# The volume per atom of MgO (rock salt) as a function of biaxial strain in the (111) plane

The aim here is to find the biaxial strain in the (111) plane that gives MgO (rock salt) a volume per atom of 10.006 Å³, within 0.030 Å³. I ran the calculations with PBEsol in Quantum ESPRESSO. Runs can be done at 0, +1.5, +3 and +4.5 % and at no other setting.

At 0 %, the first run gave 9.333 Å³. The current value is too low. Stretching a crystal usually gives it more volume, so I chose +3 % as the next setting. It gave 9.795 Å³. Following a straight line through the last two runs leads to about +4.4 %. The nearest available setting, +4.5 %, gave 10.027 Å³. Since this lies within the tolerance, no further runs were needed. The search took three runs in total.